**A crystal of specified change in volume per atom from cadmium-doped crystals that contain nitrogen**

The 15 cadmium-doped crystals that contain nitrogen are searched for a change in volume per atom of 1.665 %, within 0.100 %, by calculating one candidate at a time with r2SCAN in the unnamed plane-wave code.

Earlier calculations provide the distance to the site's neighbours of every candidate, listed below.

```
candidate  crystal structure                                                             defect  mean distance to neighbours (Å)
Sc6In2CN               Fm-3m                                         Cd-doped, cell of 40 atoms                             3.17
Sc2GaN3               Cmc2_1                                         Cd-doped, cell of 36 atoms                             2.33
ScN                rock salt                                         Cd-doped, cell of 54 atoms                             2.37
GaAlN2                    Cm                                         Cd-doped, cell of 36 atoms                             2.17
AlGaPN                  Pmm2                                         Cd-doped, cell of 32 atoms                             2.38
Y3In2N5                 R-3m                                         Cd-doped, cell of 30 atoms                             2.46
ScAl2GaN4                 Pm                                         Cd-doped, cell of 32 atoms                             2.18
Al2GaB2N5                R3m                                         Cd-doped, cell of 40 atoms                             2.07
AlBN2                 Pmc2_1                                         Cd-doped, cell of 32 atoms                             2.10
ScAlIn2N4               P2/m  Cd-doped, −1% biaxial strain in the (001) plane, cell of 32 atoms                             2.32
GaAl3N4                   Pm                                         Cd-doped, cell of 32 atoms                             2.18
PtN2                    Pa-3                                         Cd-doped, cell of 48 atoms                             2.21
CuBC4N4                P-43m                                         Cd-doped, cell of 40 atoms                             2.16
Sc3InN                 Pm-3m                                         Cd-doped, cell of 35 atoms                             3.14
AlGaIn2N4                I-4                                         Cd-doped, cell of 32 atoms                             2.20
```

For cadmium-doped crystals that contain nitrogen, earlier results link a larger distance to the site's neighbours mostly to a smaller change in volume per atom. The search uses this to choose candidates. First candidate: Cd-doped ScAlIn2N4, giving 0.042 %. To bring the value up, Cd-doped Al2GaB2N5 with a smaller distance to the site's neighbours (2.07 Å) is calculated next: 1.857 %. A straight line through the last two points calls for a distance to the site's neighbours of about 2.10 Å. Cd-doped AlBN2, whose distance to the site's neighbours is 2.10 Å, comes nearest and gives 2.750 %. Contrary to the rule of thumb, the value for Cd-doped AlBN2 departs from the target. Other factors than distance to the site's neighbours matter, and the search goes on. Since the value is too high, the search moves to a larger distance to the site's neighbours: Cd-doped PtN2 (2.21 Å), giving 1.611 %. The value falls inside the tolerance, so the search stops with this crystal.